### Finding the strain along [110] under uniaxial stress that gives CsSnIBr2 (P4/mmm) a target transverse strain

At what strain along [110] under uniaxial stress does the transverse strain of CsSnIBr2 (P4/mmm) come to −0.3 %, within 0.1 %? To find out, we ran PET-MAD-S 1.6 calculations in UPET 0.3.1 at several settings. Runs are only possible at the following settings: -2, -1, +1 and +2 %.

At −1 %, the first calculation yields 0.3 %. Our current value is too high. Physics points the way here: a crystal that is stretched in one direction usually shrinks across it. Following that, we moved to +2 % and obtained −0.6 %.

A straight line through the last two runs reaches the target at about +1.0 %. The nearest available setting is +1 %, and it gives −0.3 %. This lies within the tolerance of the target, so the search ends here, after three runs.

The table below lists every run described above, in the order they were carried out.

| strain (%) | transverse strain (%) |
|---|---|
| −1 | 0.3 |
| 2 | −0.6 |
| 1 | −0.3 |